Choosing the strain along [100] under uniaxial stress for a wanted volume per atom of Mn2Bi2Se2O3 (I4/mmm)

Which strain along [100] under uniaxial stress brings the volume per atom of Mn2Bi2Se2O3 (I4/mmm) to 18.057 Å³, within 0.006 Å³? PET-OMat-S calculations in UPET give the answer. Calculations can be done at 0, +1, +2 and +3 % and at no other settings.

The first run, at +2 %, gives 18.016 Å³. The current result is too low. This points to +3 %, because stretching a crystal usually gives it more volume, and the run at +3 % gives 18.060 Å³. This is within tolerance of the target, so the search ends. Interpolation between the runs puts exactly 18.057 Å³ at about +2.93 %.